W2MoN3 (P3m1): adjusting the biaxial strain in the (0001) plane to obtain a set density

The question was at which biaxial strain in the (0001) plane W2MoN3 (P3m1) would have a density of 11.619 g/cm³, to within 0.030 g/cm³. Calculations with PBE in VASP 6.6.1 were used to answer it. We were able to run the calculations at -2, -1, 0, +1 and +2 % and at no other settings.

The first setting tried was +2 %, and the result was 11.486 g/cm³. At this point the value was too low. From physics, stretching a crystal usually lowers its density. Following this, 0 % was run next and gave 11.775 g/cm³. A linear estimate from the last two runs put the target at about +1.1 %. The closest setting available was +1 %, and the run there gave 11.625 g/cm³. This met the target of 11.619 g/cm³ within the tolerance, so the search was complete.